This memo reports a search for the share of Cd replaced by Zn at which CdAu (R-3m) has a lattice parameter a of 2.9214 Å, to within 0.0070 Å. All runs use AM05 in SIESTA. Runs are available only at 0, 25, 50, 75 and 100 %.

A first calculation at 100 % returns 2.8551 Å. Run one was made at the end of the range and returned too low a value. That leaves settings on one side only. 75 % comes next and gives 2.8854 Å. A straight line through the last two runs reaches the target at about 45 %. The nearest available setting is 50 %, which gives 2.9226 Å. That is within tolerance of the target, so the search stops here.